**A crystal of required transverse speed of sound, sought among crystals of three elements**

The 11 crystals of three elements considered here are calculated one at a time with PET-OMat-S in UPET, until one gives a transverse speed of sound of 3.34 km/s within 0.10 km/s.

Each candidate's mean atomic mass, known beforehand, is given in the table below.

<table>
<tr><th>candidate</th><th>mean atomic mass (u)</th></tr>
<tr><td>YInN2 (P-3m1)</td><td>57.9</td></tr>
<tr><td>MnSnO3 (R3c)</td><td>44.3</td></tr>
<tr><td>CoAu3Sn4 (P2/m)</td><td>140.6</td></tr>
<tr><td>ZrHf3N4 (Pm-3m)</td><td>85.3</td></tr>
<tr><td>Ba3Cu2As4 (C2/m)</td><td>93.2</td></tr>
<tr><td>TiVO4 (Pmc2_1)</td><td>27.1</td></tr>
<tr><td>VMoC2 (R-3m)</td><td>42.7</td></tr>
<tr><td>Ta8Ni3Pt (I4/m)</td><td>151.6</td></tr>
<tr><td>TiMo2N3 (P-6m2)</td><td>47.0</td></tr>
<tr><td>CoRhRu (Imm2)</td><td>87.6</td></tr>
<tr><td>Ga6SbP5 (P3m1)</td><td>57.9</td></tr>
</table>

In earlier results for crystals of three elements, those with a higher mean atomic mass have mostly shown a lower transverse speed of sound. The search makes use of this.

The search begins with VMoC2, which gives 5.01 km/s. With the result above the target, Ba3Cu2As4 follows, having a mean atomic mass of 93.2 u, which is higher. Its result is 2.07 km/s. With the result below the target, MnSnO3 follows, having a mean atomic mass of 44.3 u, which is lower. Its result is 3.42 km/s. The result falls within the tolerance of the target, so this is the crystal being sought.